The task is to find the biaxial strain in the (0001) plane at which CdS (wurtzite) has a density of 4.71 g/cm³, to within 0.02 g/cm³, using calculations with Stillinger-Weber in LAMMPS. Keep in mind that runs are available only at 0, +1.5, +3 and +4.5 %, so the answer has to be one of these values.

As a starting point we take +3 %, and the result is 4.62 g/cm³. Since the value is too low and stretching a crystal usually lowers its density, there is no need to test settings on the other side. The next run, at +1.5 %, produces 4.72 g/cm³.

The result is within the accepted tolerance, so we can stop. An interpolation between the runs places the exact value of 4.71 g/cm³ at about +1.65 %.